### Matching a wanted minimum direct gap among crystals of space group I-4

One by one, 9 crystals of space group I-4 can be calculated with PBE in GPAW. The question is which of them has a minimum direct gap of 3.0 eV, within 0.1 eV.

The mean atomic masses of all candidates are known from the start:

```json
[
  {"candidate": "Ag2GePbSe4", "mean atomic mass (u)": 101.43},
  {"candidate": "Ga2CdSe4", "mean atomic mass (u)": 81.11},
  {"candidate": "ZrHfSn2O8", "mean atomic mass (u)": 52.93},
  {"candidate": "AlInAg2Te4", "mean atomic mass (u)": 108.49},
  {"candidate": "LiIn2AgSe4", "mean atomic mass (u)": 82.54},
  {"candidate": "ZrHfTiGeO8", "mean atomic mass (u)": 43.18},
  {"candidate": "AlAsO4", "mean atomic mass (u)": 27.65},
  {"candidate": "Ga2CdTe4", "mean atomic mass (u)": 108.89},
  {"candidate": "Ga2CdS4", "mean atomic mass (u)": 54.30}
]
```

Within crystals of space group I-4, earlier results link a higher mean atomic mass to a smaller minimum direct gap in most cases. That link steers the choice.

The search starts with ZrHfTiGeO8, whose minimum direct gap turns out to be 3.4 eV. The result is too high. Aiming lower, we pick a candidate with a higher mean atomic mass, namely ZrHfSn2O8 with 52.93 u, and obtain 3.0 eV. This is the crystal the search was looking for, found after two runs.